# Adjusting strain along [100] under uniaxial stress to set the band gap of AlGaO3 (P2_1)

The question was at which strain along [100] under uniaxial stress the band gap of AlGaO3 (P2_1) reached 6.689 eV, within 0.005 eV. It was answered with GLLB-SC calculations in GPAW. The geometries used here came from an earlier relaxation with PBEsol. Runs were available for -0.75, 0, +0.75 and +1.5 %, and only for these.

The first run, at 0 %, gave 6.658 eV.
A second run was made at +0.75 %, because the value was too low and one run did not show the direction. This run gave 6.624 eV.
Taking a straight line through the previous two runs, the target lay at about −0.68 %. −0.75 % was the nearest setting available and gave 6.690 eV.
This was within the tolerance, and the search ended after three runs.